## Crystals that contain indium screened by volume per atom

Our candidates are 11 crystals that contain indium. The goal is a volume per atom of 11.72 Å³, within 0.60 Å³. Each calculation uses LDA in CP2K 2026.2 and covers one crystal. Each candidate comes with a known mean atomic mass, listed here:

```
candidate           mean atomic mass (u)
ScIn2SbP2 (P-6m2)                   76.4
AlInSb2N4 (P-4m2)                   55.2
Sc3InB2N6 (C2)                      29.6
AlIn3O6 (R3)                        46.7
YAlIn2N4 (P1)                       50.2
In4SbAsP2 (R3m)                     89.7
In2TeS (Pmn2_1)                     97.3
Ga3In2SbAs4 (R3m)                   86.0
Ga2In4As3P3 (P3m1)                  76.4
InSb3S6 (R3m)                       67.2
AlGa2InAs2P2 (Pm)                   61.6
```

Among crystals that contain indium, a higher mean atomic mass mostly goes with a larger volume per atom, according to earlier results. That helps us pick the next candidate.

The first candidate is Ga2In4As3P3. Its volume per atom comes out as 24.47 Å³. The result is too high. We move to a lower mean atomic mass and take Sc3InB2N6 (29.6 u). It gives 12.05 Å³. It meets the target within the tolerance. We have found our crystal.